We screen 8 films that contain sodium for an ionisation energy of 3.98 eV, within 0.10 eV, calculating one candidate after another with LAK in VASP. The crystal structures were relaxed beforehand with PBEsol.

Earlier calculations provide the band gaps below for the candidates.

```
candidate,crystal structure,film,band gap (eV)
NaZnP(100),P4/nmm,12.0 Å,1.4
NaBeAs(11-20),P6_3/mmc,3.8 Å,2.0
Na3Bi(10-10),P6_3/mmc,4.7 Å,0.2
NaNO2(100),Imm2,8.9 Å,2.7
NaMgAs(001),P4/nmm,14.2 Å,1.7
NaC(110),I4_1/acd,11.9 Å,3.5
NaCl(110),rock salt,4.0 Å,5.2
NaBiS2(11-20),–,"8 Å, Bi at the surface",2.2
```

Earlier results for films that contain sodium show that those with a larger band gap mostly have a higher ionisation energy, which guides the choice.

We start with NaC(110), which gives 5.23 eV.

Too high, so we move to a smaller band gap: NaBiS2(11-20), with 2.2 eV, gives 4.98 eV.

To lower the result, NaZnP(100) is chosen for its smaller band gap of 1.4 eV. It gives 3.96 eV.

This crystal satisfies the target within tolerance and is the one sought.